Density of TiTaRu2 (P4/mmm) as a function of biaxial strain in the (100) plane

This record follows a search for the biaxial strain in the (100) plane that brings the density of TiTaRu2 (P4/mmm) to 11.92 g/cm³, within 0.03 g/cm³. All runs used MACE-MPA-0 in MACE 0.3.16. Results can be looked up for the settings -3, -1.5, 0, +1.5 and +3 %, but not for any intermediate setting.

We start at 0 %, which gives 11.81 g/cm³. We know that stretching a crystal usually lowers its density. With the value too low, the next run uses -3 % and gives 12.00 g/cm³. A linear estimate from the last two runs puts the target near -1.7 %. We use the closest available setting, -1.5 %, and get 11.93 g/cm³. This is within the tolerance, so the search stops here.